**Worked example: which biaxial strain in the (001) plane yields the wanted mean nearest-neighbour distance for Ni6SiGe (P4/mmm)**

The mean nearest-neighbour distance of Ni6SiGe (P4/mmm) depends on the biaxial strain in the (001) plane. We look for the biaxial strain in the (001) plane at which it equals 2.3977 Å, within 0.0020 Å. All runs use PBEsol in VASP 6.6.1. The calculations are limited to the settings -3, -2, -1 and 0 %.

Step 1: run at 0 %. The value is 2.4473 Å. The value so far is too high. We know that stretching a crystal usually moves its atoms apart. This tells us which side to search. The next setting is -2 %, and it gives 2.4224 Å.

The last step went the right way, but not far enough. We continue to -3 %. This gives 2.3977 Å. That is close enough to 2.3977 Å. No further run is needed.